The aim here is to find the pressure at which ZrC (NiAs type) attains a minimum optical phonon frequency of 207.3 cm⁻¹, to within 1.0 cm⁻¹. The answer comes from calculations with PET-OMat-S, run in UPET. Within this study, a crystal can be computed at 0, 5, 10 and 15 GPa only.

At 0 GPa, the starting point, the calculation returns 200.2 cm⁻¹.

With the extreme setting of the first run giving too low a result, every remaining candidate lay on a single side of it. Of these, 10 GPa was tried next, and the calculation returned 213.4 cm⁻¹.

A straight line through the previous two results meets the target at approximately 5.4 GPa. Running at the nearest available setting, 5 GPa, gives 207.2 cm⁻¹.

The result falls within the tolerance, which concludes the search.